At which biaxial strain in the (100) plane does the minimum direct gap of RbK5Cl6 (C2/m) reach 4.92 eV, within 0.01 eV? Calculations with PBEsol in Quantum ESPRESSO 7.5 are used to answer this question. Calculations are available only at the following settings: 0, +0.75, +1.5 and +2.25 %.

At 0 %, the starting point, the calculation returns 5.05 eV. With the extreme setting of the first run giving too high a result, every remaining candidate lay on a single side of it. Of these, +1.5 % was tried next, and the calculation returned 4.97 eV. The two latest results, joined by a straight line, suggest about +2.44 %. At +2.25 %, the closest available value, the calculation gives 4.92 eV. The value is acceptably close to 4.92 eV, and no further runs are required.

The table below lists every run described above, in the order in which the runs were carried out.

| strain (%) | minimum direct gap (eV) |
|---|---|
| 0 | 5.05 |
| 1.5 | 4.97 |
| 2.25 | 4.92 |